# Screening crystals that contain chlorine for a target band gap

The aim is to find which of 14 crystals that contain chlorine has a band gap of 3.9 eV, within 0.2 eV. The band gap is calculated with HSE06 in VASP 6.6.1, one candidate at a time. The crystal structures were relaxed beforehand with PBE+D3(BJ). The table lists the known mean atomic mass of every candidate.

```
candidate        mean atomic mass (u)
TaCl4 (C2/m)                    64.55
ZnCl2 (Ibam)                    45.43
ScGaCl6 (R3)                    40.92
Ru2Br5Cl (Amm2)                 79.64
Au4Br3Cl (Imm2)                132.88
CdCl2 (P6_3mc)                  61.10
BiTeCl (P6_3mc)                124.01
TiBr2Cl2 (P2)                   55.71
MgB2Cl8 (P-3m1)                 29.96
InClO (Pmmn)                    55.42
Zr2Br3Cl5 (P1)                  59.94
BeCl2 (Ibam)                    26.64
BaCl2 (P-62m)                   69.41
GaCuCl4 (Cmmm)                  45.84
```

For crystals that contain chlorine, earlier results show that a higher mean atomic mass mostly goes with a smaller band gap, and the choice of candidates follows this.

First, Au4Br3Cl is calculated: 2.5 eV.

To raise the result, BiTeCl is chosen for its lower mean atomic mass of 124.01 u. It gives 1.7 eV.

The rule of thumb fails for BiTeCl, whose result moved away from the target. So the mean atomic mass alone does not determine the outcome. The search continues. Since the value falls short of the target, Ru2Br5Cl follows, with a lower mean atomic mass (79.64 u) and a result of 0.0 eV.

The result for Ru2Br5Cl moved away from the target, against the rule of thumb, so the mean atomic mass does not decide alone. The search continues. To raise the result, BeCl2 is chosen for its lower mean atomic mass of 26.64 u. It gives 7.9 eV.

By a straight line through the two latest results, the target lies near a mean atomic mass of 53.48 u. InClO, at 55.42 u, is nearest and gives 3.9 eV.

The result is within tolerance, and the search ends with this crystal after five runs.